Search for the pressure that brings the lattice parameter c of Al3B5N8 (Amm2) to 9.5535 Å, within 0.0030 Å, using r2SCAN+rVV10 calculations in VASP 6.6.1. Only 0, 2, 4 and 6 GPa can be run, and nothing else is available.

Starting at 0 GPa gives 9.4984 Å.
A value below the target at the end of the range leaves only one direction open. The run with 4 GPa comes next and gives 9.5401 Å.
A straight line through the last two runs reaches the target at about 5.3 GPa. Nearest available setting is 6 GPa, which gives 9.5523 Å.
Result at 6 GPa is 9.5523 Å, which is within tolerance. Stopping here, three runs in all.